**Matching a wanted mean nearest-neighbour distance across crystals that contain sulfur**

Which of 11 crystals that contain sulfur has a mean nearest-neighbour distance of 2.601 Å within 0.010 Å? Mean nearest-neighbour distance is calculated one candidate at a time with PBEsol in SIESTA 5.4.2.

The candidates with their known mean atomic mass:

| candidate | mean atomic mass (u) |
|---|---|
| Pb2SeS (Pmmn) | 131 |
| Cd4Se3S (Cm) | 90 |
| CdS (rock salt) | 72 |
| Zn4TeSeS2 (P-4m2) | 67 |
| NiS (NiAs type) | 45 |
| ZnS (rock salt) | 49 |
| Mg3Cd2Se2S3 (R3m) | 55 |
| Cd4Hg2Te4SeS (C2) | 123 |
| Zn2SeS (P3m1) | 60 |
| TaNb5S4O4 (Pm) | 60 |
| NaNiS2 (C2/c) | 36 |

For crystals that contain sulfur, earlier results link a higher mean atomic mass mostly to a larger mean nearest-neighbour distance. The choice of candidates follows this.

Candidate 1 is Zn2SeS, with a mean nearest-neighbour distance of 2.384 Å.

Below the target, so a higher mean atomic mass is tried next. Cd4Se3S, at 90 u, gives 2.595 Å.

This crystal is the one looked for, and the search ends here.